**Finding the share of Pt replaced by Co that gives FeNiPt2 (Pmm2) the wanted net spin moment per atom**

We want the share of Pt replaced by Co at which FeNiPt2 (Pmm2) has a net spin moment per atom of 1.551 μB, within 0.020 μB. The calculations for this are done with PBEsol in SIESTA 5.4.2. We can only run the calculations at the following settings: 0, 25, 50, 75 and 100 %. Values in between are not available.

The first run, at 0 %, gives 1.075 μB.

Here is what we know so far: the first run used the end of the range, and its value is too low. The remaining settings all lie on one side of it. Trying 25 % next, we get 1.203 μB.

Following a straight line through the last two runs, the target should be at about 93 %. So we try 100 %, the nearest available setting, and get 1.560 μB.

We have hit the target of 1.551 μB closely enough, so no more runs are needed. In total the search took three runs.